Calculations with Stillinger-Weber in LAMMPS 22 Jul 2025 seek the biaxial strain in the (0001) plane at which the density of Zn7Se3S4 (R3m) equals 4.534 g/cm³, within 0.006 g/cm³. The possible settings are -0.8, 0, +0.8 and +1.6 %. Values between them were not calculated.

A first calculation at -0.8 % yields 4.659 g/cm³. So far the value was too high. The search moved to +0.8 % because stretching a crystal usually lowers its density. This run gave 4.577 g/cm³. The last two runs define a straight line. It meets the target at about +1.64 %. The next run is at +1.6 %, the nearest setting. The result is 4.537 g/cm³. The target is reached at +1.6 %, with 4.537 g/cm³.